Which pressure gives Na2SeO (P-6m2) a mean nearest-neighbour distance of 2.40 Å, within 0.01 Å? This is found by calculation, with BLYP in SIESTA. Calculations are limited to 0, 2.5, 5 and 10 GPa.

First run at 0 GPa: the result is 2.45 Å. The value so far is too high. Since pressure usually brings the atoms closer together, the next setting is 5 GPa, on the side this points to. It gives 2.36 Å. The last two runs, joined by a straight line, point to about 2.8 GPa. The run is made at 2.5 GPa, the nearest setting, and gives 2.40 Å. This lies close enough to the target of 2.40 Å, and the search stops after three runs.